**Protocol: the biaxial strain in the (0001) plane needed for a target volume per atom of Ti5W3C4 (R3m)**

Aim: the biaxial strain in the (0001) plane that brings the volume per atom of Ti5W3C4 (R3m) to 12.645 Å³, within 0.020 Å³. Method: PBEsol in VASP. The set of settings I can compute is fixed to -1, -0.5, 0, +0.5 and +1 %, and no other setting can be checked.

Run 1 is at 0 %. It gives 12.566 Å³.

So far the value is too low. It is known that stretching a crystal usually gives it more volume. I therefore choose +0.5 % as the next setting and obtain 12.645 Å³.

This is within the tolerance, so I stop here.